For BiI3 (R-3), we look for the share of Bi replaced by Sb giving a mean nearest-neighbour distance of 3.016 Å, accepting results within 0.004 Å. The calculations use PBE+D3(BJ) in VASP 6.6.1. Only the settings 0, 25, 50, 75 and 100 % are available for runs in this workflow.

The search begins with a run at 50 %. The result is 3.041 Å. Too high. A single run cannot indicate the direction of change, so we try 0 % next, which gives 3.089 Å. The last two runs, joined by a straight line, point to about 76 %. Running at the nearest available setting, 75 %, gives 3.029 Å. A linear estimate from the last two results puts the target at roughly 91 %, so the next run is at 100 %. It gives 3.018 Å. The value of 3.018 Å at 100 % is within tolerance, so the search is complete after four runs.